### YSc2In3N6 (C2/m): biaxial strain in the (010) plane required for a given density

This report covers a search for the biaxial strain in the (010) plane that gives YSc2In3N6 (C2/m) a density of 6.63 g/cm³ within 0.01 g/cm³, based on PBEsol calculations in VASP. No settings other than 0, +0.5, +1 and +1.5 % can be run.

At 0 %, the first calculation yields 6.77 g/cm³. The result so far is too high, and stretching a crystal usually lowers its density. On that basis the search continues with +0.5 %, which returns 6.72 g/cm³. A straight line through the last two runs reaches the target at about +1.40 %. The nearest available setting, +1.5 %, gives 6.63 g/cm³. That meets the target of 6.63 g/cm³ within the set tolerance, so no further runs are needed.